Among 12 films that contain selenium, one with an electron affinity of 3.16 eV within 0.09 eV is the goal. We compute the electron affinity candidate by candidate with r2SCAN in GPAW 26.7.0.

Earlier calculations supply the mean nearest-neighbour distance for all candidates, and the table below lists them.

| candidate | crystal structure | film | mean nearest-neighbour distance (Å) |
|---|---|---|---|
| SnSe(001) | rock salt | 6.0 Å | 2.68 |
| SrMgSe2(110) | P4/mmm | 8.9 Å | 2.81 |
| InAgSe2(11-20) | P3m1 | 8.6 Å | 2.56 |
| Cd3Se2S(100) | I-4m2 | 4.3 Å | 2.52 |
| HgSe(110) | zinc blende | 10.9 Å | 2.64 |
| ZnSe(10-10) | wurtzite | 6.9 Å | 2.37 |
| CaSe(110) | rock salt | 10.4 Å | 2.90 |
| GeSnSeS(11-20) | R3m | 6.0 Å | 2.46 |
| BaSe(001) | rock salt | 10.0 Å | 3.29 |
| InCuSe2(110) | I-42d | 4.1 Å | 2.44 |
| Cd2TeSe(100) | Pmn2_1 | 4.4 Å | 2.63 |
| InCuSeS(010) | Cc | 11.9 Å | 2.35 |

The search draws on a trend among films that contain selenium: in earlier results, those with a larger mean nearest-neighbour distance mostly show a smaller electron affinity.

First in line is InCuSeS(010), with a calculated electron affinity of 4.37 eV. Too high, so we pick a crystal with a larger mean nearest-neighbour distance. The choice is SnSe(001), at 2.68 Å, which gives 3.20 eV. This matches the target of 3.16 eV, and the search stops after two runs.